This search went through 11 crystals of space group Pm to find one with a mean nearest-neighbour distance of 2.43 Å, within 0.03 Å, with the mean nearest-neighbour distance obtained for each candidate in turn from PBEsol calculations in Quantum ESPRESSO 7.5. Before the search, the mean atomic mass of every candidate was already known. The values are listed here.

```json
[
  {"candidate": "ZnAl2SnN4", "mean atomic mass (u)": 37},
  {"candidate": "Zr2Hf4C5N", "mean atomic mass (u)": 81},
  {"candidate": "HfCoPt2Si4", "mean atomic mass (u)": 92},
  {"candidate": "Hf2SiGeO8", "mean atomic mass (u)": 49},
  {"candidate": "TaNbW2Si6Ge2", "mean atomic mass (u)": 80},
  {"candidate": "Ga5InSbAs2P3", "mean atomic mass (u)": 69},
  {"candidate": "W2Mo2Si5Ge3", "mean atomic mass (u)": 76},
  {"candidate": "TaVS5", "mean atomic mass (u)": 56},
  {"candidate": "TaNbVSbO10", "mean atomic mass (u)": 43},
  {"candidate": "Mg2Zn3Cd3O8", "mean atomic mass (u)": 44},
  {"candidate": "V2CoPtSi4", "mean atomic mass (u)": 59}
]
```

The choice of the next candidate followed earlier results for crystals of space group Pm, in which a higher mean atomic mass was mostly accompanied by a larger mean nearest-neighbour distance. We started with V2CoPtSi4, which gave 2.37 Å. Since the value was too low, the next candidate had a higher mean atomic mass. This was W2Mo2Si5Ge3, with a mean atomic mass of 76 u, and it gave 2.60 Å. The last two results, joined by a straight line, suggested a mean atomic mass of about 63 u. The next run was therefore for Ga5InSbAs2P3, at 69 u, and gave 2.41 Å. This was the crystal in question, found after three runs.